# Setting the effective electron mass of Si3SnO8 (Fmm2) by variation of pressure

At which pressure does the effective electron mass of Si3SnO8 (Fmm2) reach 2.48 mₑ, within 0.20 mₑ? This is determined by calculations with WC in SIESTA 5.4.2. No settings other than 0, 1, 2, 3 and 4 GPa can be run.

At 4 GPa, 6.75 mₑ is obtained. 3 GPa was chosen next, because the first run, made at one end of the range, had given a value that was too high and left settings on only one side. It gave 4.59 mₑ. The linear estimate is about 2.0 GPa. Nearest setting: 2 GPa. Result: 3.40 mₑ. A straight line through the last two runs reaches the target at about 1.2 GPa. The nearest available setting, 1 GPa, gives 2.57 mₑ. The value is within the tolerance, and the search was stopped here, after four runs.